### Screening of antimony-doped crystals for change in volume per atom

For 12 antimony-doped crystals, the question is which one reaches a change in volume per atom of 5.9 % within 0.1 %. One candidate after another is calculated with GFN1-xTB, using tblite 0.8.0.

Each candidate's distance to the site's neighbours, from earlier calculations, appears in the table below.

| candidate | crystal structure | defect | mean distance to neighbours (Å) |
|---|---|---|---|
| WMo3Se4S4 | R3m | Sb-doped, cell of 24 atoms | 2.838 |
| InP | wurtzite | Sb-doped, cell of 36 atoms | 2.778 |
| Si2GeSn | R3m | Sb-doped, cell of 28 atoms | 2.628 |
| GaN | wurtzite | Sb-doped, +0.75% biaxial strain in the (0001) plane, cell of 36 atoms | 2.250 |
| Al5GaAs3P3 | Cm | Sb-doped, cell of 24 atoms | 2.605 |
| Al5GaAs2P4 | Cm | Sb-doped, cell of 36 atoms | 2.597 |
| Si5GeSnC5 | P3m1 | Sb-doped, cell of 36 atoms | 2.358 |
| Si3SnC4 | P3m1 | Sb-doped, −1.5% biaxial strain in the (0001) plane, cell of 32 atoms | 2.192 |
| Si4Ge3Sn | Cm | Sb-doped, cell of 32 atoms | 2.638 |
| WS2 | P6_3/mmc | Sb-doped, cell of 24 atoms | 2.553 |
| Si6Ge5C | P3m1 | Sb-doped, cell of 36 atoms | 2.606 |
| C | diamond | Sb-doped, cell of 54 atoms | 1.887 |

Previous results show a trend within antimony-doped crystals: a larger distance to the site's neighbours mostly goes with a smaller change in volume per atom. The search uses this to choose. The search starts with Sb-doped GaN, whose change in volume per atom is found to be 1.2 %. Too low a result leads to Sb-doped C, a candidate with a smaller distance to the site's neighbours (1.887 Å). The calculation gives 5.9 %. The result matches the target of 5.9 % within the tolerance, so this is the crystal that was looked for.